Determination of the pressure at which Hf2GeSnO8 (Cmm2) attains a target minimum direct gap

It was to be determined at which pressure the minimum direct gap of Hf2GeSnO8 (Cmm2) comes to 3.124 eV within 0.020 eV. Calculations were performed with VASP at the r2SCAN level. Prior to these calculations, the structures were relaxed with PBE. Runs are available at 0, 2, 4, 6 and 8 GPa only.

A first calculation was made at 0 GPa, yielding 2.854 eV. A value below the target was obtained in the first run, which used a setting at one end of the range. The search is therefore continued on the one remaining side, with 2 GPa. The result is 2.944 eV. The last two results, joined by a straight line, place the target at about 6.0 GPa. At 6 GPa, the nearest setting available, 3.111 eV was obtained. The target of 3.124 eV is thus met within the tolerance, and the search is ended after three runs.

The following table lists every run in the sequence in which it was carried out.

```json
[
  {"pressure (GPa)": 0, "minimum direct gap (eV)": 2.854},
  {"pressure (GPa)": 2, "minimum direct gap (eV)": 2.944},
  {"pressure (GPa)": 6, "minimum direct gap (eV)": 3.111}
]
```